# Tuning the volume per atom of HfB2 (P6/mmm) by uniaxial strain along z

Using the unnamed code with PBE, runs at several values of the uniaxial strain along z are made until the volume per atom of HfB2 (P6/mmm) is within 0.02 Å³ of 9.90 Å³. Runs are available only at the following settings: -3, -2.5, -2, -1.5, -1, -0.5, 0, +1.5, +2 and +3 %.

At 0 %, the starting point, the result is 9.96 Å³. The value so far is too high. Since stretching a crystal usually gives it more volume, the next setting to try is −2 %, and it gives 9.76 Å³. A linear estimate from the last two runs points to about −0.60 %. The run is made at −0.5 %, the nearest available setting, and yields 9.91 Å³. That is within the tolerance, so the search ends here.